## Which of the crystals of space group Fm-3m has the wanted maximum zone-centre phonon frequency without LO shift

The candidates are 10 crystals of space group Fm-3m. The goal is a maximum zone-centre phonon frequency without LO shift of 208.5 cm⁻¹, within 20.0 cm⁻¹. We calculate the maximum zone-centre phonon frequency without LO shift of one candidate after another, with MACE-MPA-0 in MACE.

The table below gives the volume per atom for each candidate. The values come from earlier calculations.

```
candidate  volume per atom (Å³)
La2ScRuO6                13.022
Ba2TiNbO6                13.795
FeSn2H6                  10.580
K2NbVO6                  12.360
YAg3Br6                  33.887
Ca6AuSiN2                22.536
BaGe2PbO6                12.317
MgGe2TeO6                12.150
Mg2Sc6C                  21.990
TaFe3                    12.993
```

For crystals of space group Fm-3m, those with a larger volume per atom mostly have a lower maximum zone-centre phonon frequency without LO shift. This guides the choice.

Start with BaGe2PbO6. The result is 623.8 cm⁻¹. That is too high. So a crystal with a larger volume per atom is next: Mg2Sc6C, with 21.990 Å³. It gives 398.9 cm⁻¹. Above the target. The next candidate, Ca6AuSiN2, has a larger volume per atom of 22.536 Å³. It gives 352.4 cm⁻¹. The value is too high. A larger volume per atom should help, so we try YAg3Br6 (33.887 Å³). It gives 200.5 cm⁻¹. This crystal fits. The search stops here.